Which of these 13 crystals that contain indium reaches a band gap of 1.488 eV, to within 0.100 eV? Candidates were calculated one by one, HSEsol in the unnamed code. Geometries come from an earlier relaxation with PBEsol.

Candidates with their known mean atomic mass:

| candidate | structure | mean atomic mass (u) |
|---|---|---|
| AlInAsP | R3m | 61.9 |
| In4BSb3As2 | R3m | 98.5 |
| In2Ge2O7 | C2/m | 44.3 |
| InAlN2 | R-3m | 42.5 |
| Al2In3P5 | Imm2 | 55.3 |
| Ga2InBN4 | Cm | 40.1 |
| GaInSbAs | P3m1 | 95.3 |
| ScInN2 | P3m1 | 46.9 |
| Sc2GaIn2N5 | Cm | 45.9 |
| InGeSbTe4 | I-4m2 | 117.1 |
| Sc2In2BN5 | Cm | 40.0 |
| Al2GaIn2Sb5 | R3m | 96.2 |
| Ga2In3As2P3 | R3m | 72.7 |

The choice is guided by earlier results for crystals that contain indium, where a higher mean atomic mass mostly came with a smaller band gap.

Starting with InAlN2, the band gap comes out as 3.100 eV. Too high, so next a crystal with a higher mean atomic mass: Ga2In3As2P3 (72.7 u), which gives 0.821 eV. Linear estimate from the last two points: mean atomic mass about 63.9 u. Nearest candidate left: AlInAsP at 61.9 u. Result: 1.527 eV. That is close enough to 1.488 eV to be within the tolerance, so this crystal is the one sought.